**The volume per atom of AlIr (CsCl type) as a function of share of Ir replaced by Rh: locating the target**

The question for AlIr (CsCl type) is at which share of Ir replaced by Rh its volume per atom reaches 13.72 Å³, within 0.01 Å³. We are answering it with PBE calculations in VASP. Only 0, 33.3, 66.7 and 100 % are open to us as settings for the runs.

The first run, at 100 %, gives 13.51 Å³.

A value that is too low from the very end of the range narrows things down to one side. Our next run therefore used 66.7 %, and it returned 13.59 Å³.

From the last two points, a straight line hits the target at roughly 13 %. The closest setting on offer is 0 %, with a result of 13.72 Å³.

That is within the tolerance, so the search ends here after three runs.

Below is the complete list of runs, kept in the order they were made.

```
share replaced (%)  volume per atom (Å³)
100                                13.51
66.7                               13.59
0                                  13.72
```